Here the aim is to adjust the biaxial strain in the (0001) plane until the strain normal to the plane of Si3Ge2SnC2 (P3m1) comes within 0.1 % of -0.4 %. Each run is a calculation with PET-MAD-S 1.6 in UPET. The calculations can be carried out only at the following settings: -2, -1, +1 and +2 %.

Our starting point is -2 %, which gives 1.0 %. Our result is too high, and we use what is known to decide the next step. As a crystal that is stretched in a plane usually gets thinner across it, the appropriate setting is -1 %. With it we obtain 0.5 %. If we draw a straight line through the last two runs, it meets the target at roughly +0.8 %. We therefore take the nearest available setting, +1 %, and obtain -0.4 %. This lies within the tolerance, and we stop the search at this point.